For InP (wurtzite), the strain along [0001] under uniaxial stress is sought at which the mean nearest-neighbour distance comes to 2.5468 Å, with a tolerance of 0.0005 Å. The runs are PBEsol calculations performed in VASP 6.6.1. The available runs are restricted to 0, +1.2, +2.4 and +3.6 %, and no intermediate settings can be computed.

The first run, at 0 %, gives 2.5433 Å. The current value is too low. It is known that stretching a crystal usually moves its atoms apart. The search therefore moves to +1.2 %, which yields 2.5465 Å. Since this is within the tolerance, the search terminates here, having required two runs.